Searching among crystals that contain tin for a chosen Young's modulus

We look for a crystal with a Young's modulus of 166.4 GPa, within 7.0 GPa, among 11 crystals that contain tin. Each candidate is calculated separately with SevenNet-0, using SevenNet. The table below gives the formation energy of each candidate, taken from earlier calculations.

| candidate | structure | formation energy (eV/atom) |
|---|---|---|
| GeSn4C3 | P-43m | 0.786 |
| SiGe2SnO8 | P2/m | -1.845 |
| Mg3Si2Ge2SnN8 | P1 | -0.661 |
| Zr3Sn3N8 | R-3m | -0.598 |
| Sr2ZrSnO6 | P4mm | -2.732 |
| Fe13Sn3 | Pm-3m | 0.045 |
| Zr6SnPbO8F12 | F-43m | -3.263 |
| Ba4TlCdSn2 | R-3m | -0.575 |
| ZrHfSnO6 | P3m1 | -2.753 |
| HfSiSn2O8 | P2 | -2.308 |
| Hf2Sn2SeS7 | Cm | -0.960 |

The search is guided by a trend seen in earlier results for crystals that contain tin, where a higher formation energy mostly comes with a lower Young's modulus.

For Sr2ZrSnO6, the first candidate, the result is 147.3 GPa.

The result lies below the target, so the next choice is Zr6SnPbO8F12, with a lower formation energy of -3.263 eV/atom. This gives 164.3 GPa.

This crystal is therefore the one that was looked for, and the search ends here.